Locating a crystal of specified volume per atom among crystals that contain copper

The task is to find, among 9 crystals that contain copper, one with a volume per atom of 16.32 Å³ to within 0.20 Å³. Candidates are calculated one by one with PBE+U in SIESTA.

The candidates and their known mean atomic masses are listed here.

| candidate | structure | mean atomic mass (u) |
|---|---|---|
| YCuO2 | R-3m | 46 |
| CuPb2H4Br2O4 | P4mm | 54 |
| LaAl2Cu3O6 | C2/m | 40 |
| CuSeO4 | Cmcm | 34 |
| TaNbCu2O6 | R3 | 50 |
| LaCuO2 | R-3m | 59 |
| AlGaCu2O4 | C2/m | 36 |
| CuPb2H4BrClO4 | P4mm | 51 |
| InCuO2 | R-3m | 53 |

Within crystals that contain copper, earlier work shows that a larger volume per atom is mostly found together with a higher mean atomic mass, and candidates are chosen accordingly. Starting with YCuO2, one obtains 15.78 Å³. With the result below the target, TaNbCu2O6 follows, having a mean atomic mass of 50 u, which is higher. Its result is 11.43 Å³. TaNbCu2O6 does not follow the expected tendency: its result moves away from the target, so factors other than the mean atomic mass play a part. With the result below the target, LaCuO2 follows, having a mean atomic mass of 59 u, which is higher. Its result is 18.65 Å³. A linear estimate from the last two results places the target near a mean atomic mass of 56 u. The closest remaining candidate is CuPb2H4Br2O4, at 54 u, which yields 16.29 Å³. The result falls within the tolerance of the target, so this is the crystal being sought.